Searching among crystals that contain silver for a chosen elastic constant C13

Using VASP with LDA, we calculate the elastic constant C13 of 13 crystals that contain silver one at a time, until one reaches 82 GPa within 3 GPa.

The following table gives the formation energy for each candidate, as obtained in earlier calculations.

| candidate | structure | formation energy (eV/atom) |
|---|---|---|
| CdAg | P4/mmm | −0.08 |
| Al5AgWMo | P4/mmm | −0.10 |
| Cu5AgCl6 | P3m1 | −0.53 |
| AgInTe2 | I-42d | −0.21 |
| KAg2BN2 | I4/mmm | −0.05 |
| YAgSe2 | P3m1 | −1.20 |
| Ba2AgAuBi2 | P-6m2 | −0.75 |
| CoAgSb2 | P-3m1 | −0.09 |
| CoAg | WC type | 0.49 |
| YInAg2Se4 | I-4 | −0.65 |
| Mg2GaAgTe4 | I-42m | −0.51 |
| SrAgAs | P6_3/mmc | −0.83 |
| NiAg | WC type | 0.29 |

In earlier results for crystals that contain silver, crystals whose formation energy is higher mostly have an elastic constant C13 that is higher. This gives us a reasonable order in which to try the candidates. Our starting candidate is Ba2AgAuBi2. Its elastic constant C13 turns out to be 25 GPa. This is too low, so we turn to a crystal with a higher formation energy: NiAg, whose formation energy is 0.29 eV/atom. It gives 114 GPa. A linear estimate gives a formation energy of about −0.08 eV/atom. Among the remaining candidates, CdAg comes closest at −0.08 eV/atom. It gives 111 GPa. That lies above the target, so we look for a lower formation energy. The choice is Cu5AgCl6, whose formation energy is −0.53 eV/atom, and the result is 62 GPa. From a linear estimate based on the last two runs, the target should lie at a formation energy near −0.35 eV/atom. The closest candidate left is AgInTe2, with −0.21 eV/atom. Its result is 43 GPa. For AgInTe2, the value went the wrong way, contrary to the rule of thumb. The formation energy evidently does not decide everything, and the search goes on. We are below the target, and a crystal with a higher formation energy comes next: CoAgSb2, at −0.09 eV/atom. Its result is 81 GPa. This is close enough to the target, so we have found the crystal in question.